Among 11 crystals of space group I4/mcm, I looked for one with a maximum zone-centre phonon frequency without LO shift of 271.67 cm⁻¹, give or take 30.00 cm⁻¹. Each candidate was calculated separately with PBEsol in VASP 6.6.1.

Here is the mean nearest-neighbour distance for each candidate, taken from earlier calculations:

```json
[
  {"candidate": "KInSe2", "mean nearest-neighbour distance (Å)": 2.8233},
  {"candidate": "KHCl2", "mean nearest-neighbour distance (Å)": 1.9779},
  {"candidate": "In2Ir", "mean nearest-neighbour distance (Å)": 2.7759},
  {"candidate": "MgMnO3", "mean nearest-neighbour distance (Å)": 1.9134},
  {"candidate": "CaTiO3", "mean nearest-neighbour distance (Å)": 2.0366},
  {"candidate": "KHBr2", "mean nearest-neighbour distance (Å)": 2.1302},
  {"candidate": "CsInS2", "mean nearest-neighbour distance (Å)": 2.7376},
  {"candidate": "MgSb2", "mean nearest-neighbour distance (Å)": 2.9183},
  {"candidate": "Zr2Ga", "mean nearest-neighbour distance (Å)": 2.7993},
  {"candidate": "GaTlS2", "mean nearest-neighbour distance (Å)": 2.5013},
  {"candidate": "Sc2Fe", "mean nearest-neighbour distance (Å)": 2.6681}
]
```

Earlier results for crystals of space group I4/mcm show that a larger mean nearest-neighbour distance mostly goes with a lower maximum zone-centre phonon frequency without LO shift, so that's a useful guide for picking the next candidate. The first candidate is KHCl2, and its maximum zone-centre phonon frequency without LO shift comes out at 991.44 cm⁻¹. That's above the target. Next is KInSe2, whose mean nearest-neighbour distance is larger at 2.8233 Å, and it gives 228.52 cm⁻¹. A straight-line fit to the last two points suggests a mean nearest-neighbour distance of about 2.7755 Å. That makes In2Ir (2.7759 Å) the best remaining pick, and it comes out at 203.11 cm⁻¹. In2Ir went in the opposite direction to what the mean nearest-neighbour distance suggested, so the mean nearest-neighbour distance is only a rough guide. Since the result is below the target, I picked a crystal with a smaller mean nearest-neighbour distance, Sc2Fe with 2.6681 Å, and got 269.92 cm⁻¹. This one meets the target of 271.67 cm⁻¹, so the search ends here after four runs.